A wanted effective electron mass for Al2Ga6AsP7 (P3m1): finding the right biaxial strain in the (0001) plane

In this example, the biaxial strain in the (0001) plane is sought at which the effective electron mass of Al2Ga6AsP7 (P3m1) reaches 0.172 mₑ, within 0.002 mₑ. The question is answered by calculations with PBEsol in VASP. Runs are restricted to a fixed set of settings, namely 0, +0.75, +1.5 and +2.25 %.

A value of 0.176 mₑ is found in the first run, which is made at +1.5 %.

Since the value is too high and the right direction is not yet known, a second run is made at +0.75 %. This gives 0.180 mₑ.

A linear estimate from the last two runs puts the target at about +2.25 %. Since the nearest setting that can be used is +2.25 %, the next run is made there. It gives 0.171 mₑ.

The required accuracy has been reached, and the search is finished with three runs.